The aim here is to identify, among 9 crystals of space group I4/m that contain tungsten, a crystal whose lattice parameter a equals 6.19 Å within 0.02 Å. Candidates are calculated one after another with r2SCAN+rVV10 in the unnamed code. The table below gives the mean atomic mass of every candidate, which is known in advance.

| candidate | mean atomic mass (u) |
|---|---|
| CaWPb2O6 | 73.4 |
| Co4W | 83.9 |
| Ir4W | 190.5 |
| Pd4W | 121.9 |
| Ba2CaWO6 | 59.5 |
| Au4W | 194.3 |
| Cu4W | 87.6 |
| Ni4W | 83.7 |
| Ru4W | 117.6 |

The choice is guided by a trend in earlier results for crystals of space group I4/m that contain tungsten: those with a higher mean atomic mass mostly show a larger lattice parameter a.

1. For Ru4W, the first candidate, the calculation yields 6.05 Å.
2. Since the value falls short of the target, the next candidate should have a higher mean atomic mass. The choice falls on Pd4W (121.9 u), which gives 6.19 Å.

This crystal thus satisfies the criterion, and the search ends here.